# A crystal with a given shear modulus among crystals that contain scandium

Task: find which of 9 crystals that contain scandium has a shear modulus of 120.65 GPa within 5.00 GPa, calculating the shear modulus with PET-OMat-S+D3(BJ) in UPET 0.3.1 for one candidate at a time.

The table lists the formation energy of every candidate, as known from earlier calculations.

\begin{tabular}{lr}
\hline
candidate & formation energy (eV/atom) \\
\hline
ScSb3Te4Se2 (R3m) & -0.4259 \\
Sc4InN5 (Immm) & -1.6614 \\
Y2Sc3N5 (R-3m) & -2.0056 \\
ScAl5N6 (C2/m) & -1.5019 \\
Y2Sc3AlN6 (C2) & -1.8178 \\
Sc3In2N5 (R-3m) & -1.2041 \\
ScSb3Te2Se4 (R3m) & -0.5137 \\
Y2ScGaN4 (C2/m) & -1.4519 \\
Sc3In2N5 (I4/mmm) & -1.1842 \\
\hline
\end{tabular}

For crystals that contain scandium, earlier results link a higher formation energy mostly to a lower shear modulus. The next candidate is picked accordingly.

First: Sc4InN5, giving 138.34 GPa.

Above the target, so a higher formation energy is needed: ScAl5N6, at -1.5019 eV/atom, gives 189.80 GPa.

The rule of thumb fails for ScAl5N6: its result is further from the target. Formation energy does not settle it, so the search continues. To come down, the search turns to a higher formation energy: ScSb3Te2Se4 (formation energy -0.5137 eV/atom) yields 19.95 GPa.

A straight line through the last two results puts the target at a formation energy of about -1.0996 eV/atom. Nearest among those left is Sc3In2N5 (I4/mmm) (-1.1842 eV/atom), which gives 122.86 GPa.

This is the crystal sought. The search took four runs.